# NaCl (rock salt): adjusting biaxial strain in the (110) plane to reach a target mean nearest-neighbour distance

Target: a mean nearest-neighbour distance of 2.8076 Å for NaCl (rock salt), with a tolerance of 0.0005 Å. The setting to vary is the biaxial strain in the (110) plane, and the calculations use PBEsol in VASP. The settings available for the runs are 0, +0.75, +1.5 and +2.25 %, and no others.

At 0 %, the first result is 2.7973 Å. The value so far is too low. Since stretching a crystal usually moves its atoms apart, we move to +0.75 %, which gives 2.8003 Å. A linear estimate based on the last two runs gives +2.57 %. Next is +2.25 %, the closest available setting, with a result of 2.8076 Å. The result matches the target within the tolerance, so we stop here.